## Finding the biaxial strain in the (001) plane that gives TiMoH (Amm2) a target volume per atom

At which biaxial strain in the (001) plane does the volume per atom of TiMoH (Amm2) come to 11.22 Å³, within 0.02 Å³? To answer this, PBEsol calculations are run in GPAW 26.7.0 at several settings. No run can be made at settings other than -2.4, -1.6, -0.8 and 0 %.

At 0 %, the first calculation gives 11.34 Å³. So far the value is too high. It is known that stretching a crystal usually gives it more volume, and this points to -1.6 % as the next setting. The run there returns 11.12 Å³. The last two results define a straight line that reaches the target at about -0.87 %. Since the closest setting available is -0.8 %, the next run uses it and gives 11.23 Å³. With this result inside the tolerance, the workflow stops, having used three runs in total.